## Strain along [0001] under uniaxial stress as a handle on the volume per atom of MoN (P6_3mc)

The question is at which strain along [0001] under uniaxial stress the volume per atom of MoN (P6_3mc) reaches 9.964 Å³, within 0.004 Å³. I answered it with r2SCAN calculations in the unnamed code. We can only run at -3, -2, -1 and 0 %, which means the closest match among those is the best we can report.

The first run, at -1 %, gives 10.007 Å³. The value so far is too high. Since stretching a crystal usually gives it more volume, the next setting to try is -2 %, which gave 9.977 Å³. Right direction, not enough distance. Going further to -3 % gives 9.955 Å³. The target of 9.964 Å³ falls between the results for -3 % and -2 %, two neighbouring settings, yet neither one is close enough. -3 % comes nearest at 9.955 Å³. Interpolating linearly between them puts the target at roughly -2.6 %.